**Searching crystals of space group I4mm for a target elastic constant C13**

Calculations with MACE-MPA-0 in MACE are run on one candidate at a time to find which of 9 crystals of space group I4mm has an elastic constant C13 of 33.2 GPa, within 3.0 GPa. The table below shows the volume per atom of every candidate, as known from earlier calculations.

| candidate | volume per atom (Å³) |
|---|---|
| TiTaNbC3 | 10.93 |
| SrPd2AsP | 19.16 |
| Hf3VCN3 | 11.30 |
| TiAlAg | 16.43 |
| InNiCu | 14.48 |
| HfMoGe | 17.46 |
| LaCeTeO2 | 21.72 |
| Ti2CoCu3W2 | 13.95 |
| Ta2NbSiC2 | 13.98 |

In earlier results for crystals of space group I4mm, a lower elastic constant C13 mostly appears together with a larger volume per atom, and the search used this relation to decide which candidates to calculate. Calculating Hf3VCN3 first yields an elastic constant C13 of 137.1 GPa. Being above the target, this calls for a larger volume per atom. The next candidate is therefore SrPd2AsP, whose volume per atom of 19.16 Å³ leads to 72.9 GPa. Since the value lies above the target, the search moves to a larger volume per atom and takes LaCeTeO2 (21.72 Å³), which yields 34.6 GPa. That result matches the target of 33.2 GPa, so this crystal is the one that was sought.